Screening crystals that contain oxygen for minimum direct gap

Among 11 crystals that contain oxygen, which has a minimum direct gap of 2.67 eV, within 0.20 eV? We calculate the minimum direct gap for one candidate after another with PBE0@PBE in GPAW. The crystal structures were relaxed beforehand with PBE. The candidates and their known mean atomic masses:

| candidate | structure | mean atomic mass (u) |
|---|---|---|
| Pb6Te5O | C2/m | 158.10 |
| Cs2HgO2 | I4/mmm | 99.68 |
| SnO2 | rutile | 50.24 |
| ZrSiO4 | I4_1/a | 30.55 |
| Si2SnPbO8 | Pmmm | 42.51 |
| W3MoO12 | P4 | 52.47 |
| MgZn3O4 | Cm | 35.56 |
| GeSnO3 | cubic perovskite | 47.87 |
| Li2Al3AgO6 | C2/m | 24.89 |
| CaHfAl2O6 | R32 | 36.85 |
| ZnP2O6 | C2/c | 24.81 |

The choice is guided by a trend seen in earlier results for crystals that contain oxygen: a higher mean atomic mass mostly comes with a smaller minimum direct gap.

Start with MgZn3O4. The result is 3.76 eV. The value exceeds the target, so the choice moves to a higher mean atomic mass. W3MoO12 (52.47 u) gives 2.69 eV. This is the required crystal. The search took two runs.